## Matching a target surface energy within films with (11-20) faces

Using EAM in LAMMPS 22 Jul 2025, we calculate the surface energy of 9 films with (11-20) faces one by one until one comes within 0.04 J/m² of 1.12 J/m². Earlier calculations give the mean nearest-neighbour distance for each candidate:

| candidate | crystal structure | film | mean nearest-neighbour distance (Å) |
|---|---|---|---|
| Cu3Au(11-20) | R-3m | 8.1 Å | 2.521 |
| Zr(11-20) | hcp | 4.8 Å | 3.024 |
| Ag3Au(11-20) | R-3m | 4.4 Å | 2.744 |
| AlCu2Ag2(11-20) | R3m | 4.2 Å | 2.606 |
| AlCoAg(11-20) | P3m1 | 4.2 Å | 2.572 |
| AlCuAg2(11-20) | P3m1 | 7.1 Å | 2.663 |
| Ni6Pt(11-20) | R-3m | 5.1 Å | 2.466 |
| Al2NiCuPt(11-20) | P3m1 | 4.1 Å | 2.544 |
| Ni4PdPt2(11-20) | R3m | 4.0 Å | 2.505 |

Earlier results for films with (11-20) faces show that those with a larger mean nearest-neighbour distance mostly have a lower surface energy. We use that to pick the next candidate.

We start with AlCu2Ag2(11-20), which gives 1.33 J/m².

The result is above the target, so we move to a larger mean nearest-neighbour distance and try AlCuAg2(11-20), at 2.663 Å. It gives 1.21 J/m².

From the last two results, a straight line suggests a mean nearest-neighbour distance of about 2.706 Å. Among the remaining crystals, Ag3Au(11-20) with 2.744 Å is closest. It gives 1.12 J/m².

This is close enough to the target of 1.12 J/m², so the search ends with this crystal after three runs.